Effective hole mass across crystals that contain gallium: search for a target value

We search 13 crystals that contain gallium for an effective hole mass of 0.16 mₑ, within 0.02 mₑ, running PBE in CP2K 2026.2 on a single candidate at each step.

The table below collects the band gap of the candidates from earlier calculations.

```
candidate          band gap (eV)
Ga3BP4 (P-43m)             1.095
ScAl2Ga3P6 (P3m1)          1.190
GaB2Sb2As (Imm2)           0.440
Al3GaSb4 (P3m1)            0.379
Al3Ga2InSb6 (P1)           0.357
Y2ScGaN4 (R-3m)            0.625
Ga5AsP4 (R3m)              1.052
AlGa2BN4 (Pm)              2.750
YGa3InN5 (Imm2)            0.527
AlGa2N3 (P3m1)             2.093
Ga2InN3 (P6_3mc)           0.472
AlGa3InN5 (Imm2)           1.123
LuAlGa2S6 (R3)             1.071
```

Earlier results for crystals that contain gallium show that those with a larger band gap mostly have a larger effective hole mass. This guides the choice of the next candidate.

The first candidate is AlGa3InN5, with an effective hole mass of 0.37 mₑ.

Since the value is too high, the next choice is Y2ScGaN4, with a smaller band gap of 0.625 eV. The calculation returns 0.57 mₑ.

For Y2ScGaN4, the rule of thumb fails: the result moves away from the target. The band gap is therefore only a rough guide, and we keep searching. Since the value is too high, the next choice is Al3Ga2InSb6, with a smaller band gap of 0.357 eV. The calculation returns 0.08 mₑ.

A linear estimate from the last two results points to a band gap near 0.401 eV. The closest remaining candidate is Al3GaSb4, at 0.379 eV, and it yields 0.12 mₑ.

To bring the result up toward the target, we choose a larger band gap: Ga2InN3 with 0.472 eV, giving 0.23 mₑ.

To bring the result down toward the target, we choose a smaller band gap: GaB2Sb2As with 0.440 eV, giving 0.16 mₑ.

With this result, the crystal matches the target, and the search finishes.